Target: a transverse speed of sound of 3.03 km/s, within 0.10 km/s, for one of 11 crystals of four elements. Calculations are done one at a time with HSE06 in the unnamed plane-wave code.

From previous calculations, the mean nearest-neighbour distance of each candidate is listed below.

| candidate | structure | mean nearest-neighbour distance (Å) |
|---|---|---|
| SrTaNiAs2 | I-4m2 | 2.6611 |
| BaCaLi2Bi2 | P-3m1 | 3.0601 |
| Zr3Al3Cu2Pd | P-62m | 2.6126 |
| TiGe3N4O2 | P1 | 1.7877 |
| HfVSn2O8 | Immm | 1.9861 |
| LiGa2AgSe4 | I-4 | 2.4680 |
| Ti6AlSnC2 | Fm-3m | 2.2607 |
| KBaV2O6 | Fm-3m | 2.0760 |
| Al4Co2RhRu | I4/mmm | 2.4966 |
| Nb3V3CoRh | R3 | 2.4846 |
| AlB2SbAs2 | P3m1 | 2.2041 |

Earlier results for crystals of four elements show that those with a larger mean nearest-neighbour distance mostly have a lower transverse speed of sound. This guides the choice. The first calculation, for Ti6AlSnC2, gives 4.12 km/s. The result is above target. Next comes Zr3Al3Cu2Pd, whose mean nearest-neighbour distance is larger at 2.6126 Å, and it gives 3.39 km/s. Drawing a straight line through the two latest points gives a mean nearest-neighbour distance of roughly 2.7861 Å. SrTaNiAs2, with 2.6611 Å, is nearest and yields 1.90 km/s. After three runs, still no crystal found. Target: 3.03 km/s. Going by the results and the search rule, the mean nearest-neighbour distance of the wanted crystal should lie between 2.6126 Å and 2.6611 Å. None of the remaining candidates lies there. The nearest result was that of Zr3Al3Cu2Pd, 3.39 km/s.